Search among 12 crystals of four elements for a volume per atom of 10.6 Å³, tolerance 0.5 Å³. Each candidate run separately with optB88-vdW in SIESTA.

Candidates and their mean atomic mass, known in advance:

```
candidate   structure  mean atomic mass (u)
Ga3InSe2S2       P3m1                  68.3
TaSbN2O          Fmmm                  69.3
Sr2NbSnO6      P4/mmm                  48.3
SnPbCO           P3m1                  88.5
ZrSnTe2S2       P-6m2                  88.2
GaInAsP          Ima2                  72.6
Y6ScInN8         P2/m                  50.3
ZnGaS2Cl         P2/m                  46.9
BaSn2PbO6        Amm2                  67.8
BaCaRu2O6       I-42m                  47.6
SrZrCo2O6      P4/mmm                  39.3
Ba2ZrPbO6       Fm-3m                  66.9
```

We pick using a trend seen before in crystals of four elements. Those with a higher mean atomic mass mostly have a larger volume per atom. The trend is not assumed beyond crystals of four elements. Run 1 is BaSn2PbO6. Its volume per atom comes out at 14.7 Å³. The value is too high. With a lower mean atomic mass of 48.3 u, Sr2NbSnO6 is next and gives 14.0 Å³. Over target, so lower mean atomic mass next. Candidate SrZrCo2O6, mean atomic mass 39.3 u. Result: 10.4 Å³. The crystal we looked for is found. The search ends.